InGaZnO4 (R3m): matching a target phonon-limited electron mobility at 300 K normal to the strained plane by varying the biaxial strain in the (0001) plane

We searched for the biaxial strain in the (0001) plane that gave InGaZnO4 (R3m) a phonon-limited electron mobility at 300 K normal to the strained plane of 298.23 cm²/(V s), within 1.00 cm²/(V s). The calculations used r2SCAN in VASP 6.6.1. For the mobility, the bands were fitted to HSE06 in VASP, and the electron–phonon couplings come from a GGA in Quantum ESPRESSO. The answer had to come from runs at -3, -2, -1 and 0 %. Those were the only settings allowed.

The first run was at 0 %. It gave 294.00 cm²/(V s).

The first run sat at the edge of the available settings, and its value came out too low. That left one side to search. -1 % came next and gave 300.69 cm²/(V s). The search ended without a match. -1 % and 0 % sat next to each other, and the target of 298.23 cm²/(V s) lay between their results. Both missed the tolerance. -1 % was closer and gave 300.69 cm²/(V s). Straight-line interpolation placed the target near -0.6 %.